**Tuning the volume per atom of CdSe (wurtzite) by biaxial strain in the (10-10) plane**

The aim is to determine at which biaxial strain in the (10-10) plane the volume per atom of CdSe (wurtzite) reaches 29.73 Å³, within 0.06 Å³. This is addressed with calculations at the TPSS level in VASP. Calculations are available only at -2, -1, 0, +1 and +2 %.

A first calculation at -2 % yields 29.19 Å³. Stretching a crystal usually gives it more volume, as is known. As the value so far is too low, the search continues with -1 %, which produces 29.47 Å³. The last two results, joined by a straight line, point to about -0.1 %. The nearest available setting is used, at 0 %, and gives 29.75 Å³. The result meets the target of 29.73 Å³ within the tolerance, so the search stops after three runs.

The runs described above are listed below in the order in which they were carried out.

```
strain (%)	volume per atom (Å³)
-2	29.19
-1	29.47
0	29.75
```